Among 13 sheets that contain bromine, I looked for one with an ionisation energy of 7.7 eV, give or take 0.1 eV. Each candidate was calculated separately with r2SCAN in GPAW. From earlier calculations we already know the band gap of every candidate:

| candidate | band gap (eV) |
|---|---|
| CdGeBr6 | 1.88 |
| PbBr2 | 3.15 |
| NbS2Br2 | 1.88 |
| BiBr3 | 3.35 |
| MgGeBr6 | 2.01 |
| CoBr2 | 1.51 |
| ZrBr2 | 0.72 |
| ZnGeBr6 | 1.87 |
| InBr3 | 3.57 |
| HgGeBr6 | 1.79 |
| Cd2Br3Cl | 3.98 |
| HfBr2 | 1.04 |
| Cd2I2BrCl | 2.99 |

The earlier results for sheets that contain bromine point to a trend: a larger band gap mostly goes along with a higher ionisation energy. That's what guides the choice here.

I started with Cd2I2BrCl, which gives 6.7 eV. That's below the target. Next is Cd2Br3Cl, whose band gap is larger at 3.98 eV, and it gives 7.7 eV. It's within the tolerance, so this is the one. Total: two runs.